# On the biaxial strain in the (0001) plane required for a prescribed Fermi velocity of WMoN2 (P-6m2)

At which biaxial strain in the (0001) plane does the Fermi velocity of WMoN2 (P-6m2) come to 6.15 ×10⁵ m/s, within 0.02 ×10⁵ m/s? This is determined from PBE calculations carried out in CP2K. Runs can be performed at -2, -1, 0, +1 and +2 % and at no other settings.

A first calculation at 0 % gives 6.09 ×10⁵ m/s. As the result is too low and its dependence on the setting is not yet known, a second run follows at −2 %, which yields 6.27 ×10⁵ m/s. A straight line through the last two runs reaches the target at about −0.7 %. The nearest available setting, −1 %, gives 6.20 ×10⁵ m/s. The search ends without a suitable setting. Although 6.15 ×10⁵ m/s lies between the results for the adjacent settings −1 % and 0 %, both fall outside the tolerance. The nearer result is that for −1 %, 6.20 ×10⁵ m/s, and a straight line between the two reaches the target at about −0.5 %.